Finding the strain along [11-20] under uniaxial stress that gives WS2 (P6_3/mmc) its desired minimum direct gap

At which strain along [11-20] under uniaxial stress does the minimum direct gap of WS2 (P6_3/mmc) reach 1.891 eV, within 0.008 eV? Calculations with PBE+D3(BJ) in GPAW are used to answer this question. Calculations are available only at the following settings: -1, 0, +1 and +2 %.

An initial run is made at 0 %, and it gives 1.833 eV. This is too low, and a single run does not show which way to go, so a second run is made at +2 %. It gives 1.724 eV.

Drawing a straight line through the last two points places the target near −1.1 %. The run is made at −1 %, the nearest possible setting, and returns 1.888 eV. The value is acceptably close to 1.891 eV, and no further runs are required.